### Finding the shear strain between [001] and [110] at which BaSrHf2O6 (P4/mmm) has a desired band gap

This study addressed the shear strain between [001] and [110] required for a band gap of 4.010 eV in BaSrHf2O6 (P4/mmm), within 0.020 eV. The band gap was calculated with r2SCAN using GPAW 26.7.0. Only the settings 0, +2.25, +4.5 and +6.75 % were available for the calculations.

A first calculation was performed at 0 % and yielded 4.242 eV. An extreme setting was used first, and its result was too high. This left settings on one side only. Of these, +4.5 % was calculated next, with a result of 4.012 eV. This value fell within the tolerance, so the search was concluded after two runs.